Memo: share of Se replaced by Te needed to reach a target volume per atom for Zn5Se2S3 (C2)

This memo reports a search for the share of Se replaced by Te at which Zn5Se2S3 (C2) has a volume per atom of 21.2 Å³, to within 0.1 Å³. All runs use PET-OMat-S+D3(BJ) in UPET. Runs are available only at 0, 25, 50, 75 and 100 %.

First, at 75 %: 22.1 Å³.

Too high. With only one point the direction is unclear, so 100 % was tried next, giving 22.6 Å³.

A straight line through the last two runs reaches the target at about 30 %. The nearest available setting is 25 %, which gives 21.2 Å³.

This lies within tolerance of the target of 21.2 Å³, and the search ends after three runs.

Each run discussed so far appears in the following table, listed in the order it was made.

| share replaced (%) | volume per atom (Å³) |
|---|---|
| 75 | 22.1 |
| 100 | 22.6 |
| 25 | 21.2 |